Let us find, among 9 crystals that contain tin, one whose band gap is 2.76 eV within 0.10 eV. We calculate the candidates one by one with MS2 in VASP. Keep in mind that the geometries come from an earlier relaxation with r2SCAN. For every candidate the mean atomic mass is already known. Here it is:

| candidate | structure | mean atomic mass (u) |
|---|---|---|
| GeSnO4 | I4_1/a | 43 |
| Sr2SnPbO6 | Fm-3m | 60 |
| SnSeS | Cc | 77 |
| CdSnAs2 | I-42d | 95 |
| Si2GeSnO8 | Pm | 31 |
| Sr2HfSnO6 | P4/mcc | 57 |
| Zr5AlSn3 | P6_3/mcm | 93 |
| Si3Ge2Sn3PbC3 | Cm | 69 |
| LiNi3Cu3Sn | Amm2 | 62 |

To choose the next candidate, we use a trend from earlier results for crystals that contain tin: where the mean atomic mass is higher, the band gap is mostly smaller.

1. Our first calculation is for Sr2SnPbO6, and it gives a band gap of 0.21 eV.
2. Being below the target, the result points to a lower mean atomic mass. For Si2GeSnO8 (mean atomic mass 31 u), the calculation gave 2.81 eV.

This crystal fits the target, and the search is done.